This section describes how I searched for the pressure at which the volume per atom of RuO4 (C2/c) equals 13.518 Å³ within 0.100 Å³, with calculations at the r2SCAN+D3(BJ) level in VASP 6.6.1. Only 0, 1.5, 3 and 6 GPa can be used as settings.

The first run, at 0 GPa, gives 14.551 Å³.

At this point the result was too high. It is known that pressure lowers the volume per atom, so the next run used 3 GPa and gave 12.915 Å³.

A straight line through the last two runs reaches the target at about 1.9 GPa. The nearest available setting is 1.5 GPa, which gives 13.544 Å³.

The value is within the tolerance, so the search was complete after three runs.

I summarize every run from this section in the following table, in the order in which it was made.

```
pressure (GPa)  volume per atom (Å³)
0                             14.551
3                             12.915
1.5                           13.544
```